We search for the strain along [0001] under uniaxial stress at which the volume per atom of BaAlSiH (P3m1) equals 20.05 Å³ within 0.02 Å³, using revPBE+D3(BJ) in VASP. Runs can only be done at -2.4, -1.6, -0.8 and 0 %. Nothing in between is available.

We start at -1.6 % and obtain 19.94 Å³. So far the result is too low. It is known that stretching a crystal usually gives it more volume. This points to 0 % as the next setting, and it gives 20.16 Å³.

The linear estimate from the last two runs puts the target near -0.80 %. We run at -0.8 %, the closest setting, and obtain 20.05 Å³. The target of 20.05 Å³ is met within the tolerance, and the search finishes after three runs.